Which of the films that contain oxygen has the electron affinity we want

Here the search runs over 9 films that contain oxygen: the aim is an electron affinity of 4.0 eV, within 0.1 eV, and each candidate is calculated on its own with PBE in GPAW 26.7.0. The crystal structures had already been relaxed with LDA before these calculations were made.

The table that follows sets out the band gap for each candidate, taken from earlier calculations.

```
candidate       crystal structure                   film  band gap (eV)
Ga2O3(100)                   C2/m                  5.9 Å           2.45
HfSiO4(010)                  Cmmm                 12.9 Å           1.69
CO2(100)                 P4_12_12                  4.0 Å           4.61
CdO(110)              zinc blende                  3.5 Å           0.95
SiO2(110)                  rutile                  8.8 Å           3.65
ZrHfO4(010)                    Pc                 15.0 Å           3.54
LiNb2HO6(0001)                  –  9 Å, H at the surface           3.45
GaInO3(10-10)            P6_3/mmc                 11.4 Å           1.24
TiO2(001)                P4_2/mnm                  7.3 Å           1.55
```

Looking at earlier results for films that contain oxygen, a larger band gap generally comes with a smaller electron affinity. This trend, limited to films that contain oxygen, shapes the search. The first candidate is LiNb2HO6(0001), with an electron affinity of 4.4 eV. Since the value is above the target, a crystal with a larger band gap comes next. SiO2(110), whose band gap is 3.65 eV, yields 4.0 eV. This is the crystal being sought, so the search ends here.